Screening crystals that contain aluminium for a target minimum direct gap

Using CP2K 2026.2 with PBE+D3, I determine which of 9 crystals that contain aluminium has a minimum direct gap of 3.45 eV, to within 0.10 eV, by calculating one candidate after another. For each candidate the mean nearest-neighbour distance is available from earlier calculations and is listed here.

```
candidate           mean nearest-neighbour distance (Å)
Ga3AlN4 (Pm)                                       1.93
AlInP2 (P3m1)                                      2.42
LiAlO2 (R-3m)                                      1.96
LiAlCl4 (P-4m2)                                    2.34
GaAl3N4 (Cm)                                       1.90
Al2In3As4P (R3m)                                   2.51
AlIn2P3 (I-4m2)                                    2.48
Al2CuAgS4 (I-4)                                    2.30
K2Al2Sb2O7 (P-3m1)                                 1.98
```

Among crystals that contain aluminium, a larger mean nearest-neighbour distance has mostly gone with a smaller minimum direct gap in earlier results. I let this guide my choice.

The first candidate is AlInP2, which gives 1.49 eV. Too low. The next candidate has a smaller mean nearest-neighbour distance: Al2CuAgS4 (2.30 Å). The result is 1.67 eV. The last value is too low. I continue with K2Al2Sb2O7, whose mean nearest-neighbour distance of 1.98 Å is smaller, and get 3.46 eV. This is the crystal sought. The search is complete.